The search concerns In2B4P3N3 (Amm2) and asks which pressure brings its lattice parameter a to 6.127 Å, within 0.050 Å. The answer is obtained from PBE+D3(BJ) calculations in VASP 6.6.1. Calculations are available only at 0, 2, 4, 6 and 8 GPa.

Initially, a run is made at 0 GPa. It returns 6.671 Å.

The value obtained so far is too high. Since pressure usually shortens the lattice parameters, the next setting is 2 GPa, which gives 6.369 Å.

The last two results, joined by a straight line, point to about 3.6 GPa. The nearest available setting is used, at 4 GPa, and gives 6.110 Å.

This lies within the tolerance, and no further runs are required.

The runs described above are listed below in the order in which they were carried out.

| pressure (GPa) | a (Å) |
|---|---|
| 0 | 6.671 |
| 2 | 6.369 |
| 4 | 6.110 |